This page follows a search among 8 crystals that contain lead for a band gap of 0.723 eV, within 0.080 eV. Each candidate gets its own HISS calculation in the unnamed plane-wave code. The crystal structures used here are relaxed beforehand with r2SCAN+rVV10. Below, each candidate comes with its known mean atomic mass.

```
candidate,structure,mean atomic mass (u)
PbSe,P4/nmm,143.09
GePb3Se4,C2/m,126.26
PbO,P4/nmm,111.60
PbO,P6_3mc,111.60
AgPbBrO,P4/nmm,102.74
GePb3Se4,Pm,126.26
GePb3Se4,R-3m,126.26
AgPbSeBr,P4/nmm,118.49
```

The choice of candidates follows earlier results for crystals that contain lead, in which those with a higher mean atomic mass mostly show a smaller band gap.

First comes PbO (P6_3mc), with a result of 2.703 eV.

Too high, so we pick PbSe, with a higher mean atomic mass of 143.09 u, and get 0.744 eV.

PbSe meets the target with 0.744 eV, after two runs.